# Memo: biaxial strain in the (001) plane needed to reach a target volume per atom for PHF2 (P2_12_12_1)

Question: at which biaxial strain in the (001) plane does the volume per atom of PHF2 (P2_12_12_1) reach 12.210 Å³, within 0.040 Å³? Calculations with r2SCAN+D3(BJ) in VASP are used to answer it. Only the following settings can be checked: -2, -1, 0, +1 and +2 %.

The first run, at -2 %, gives 11.785 Å³. At this stage the value is too low. Given that stretching a crystal usually gives it more volume, -1 % is the setting to try. It returns 11.990 Å³. The next setting comes from a straight line through the last two runs, which hits the target at roughly +0.1 %. Nearest available is 0 %, with 12.191 Å³. That is within tolerance of the target, so the search stops here.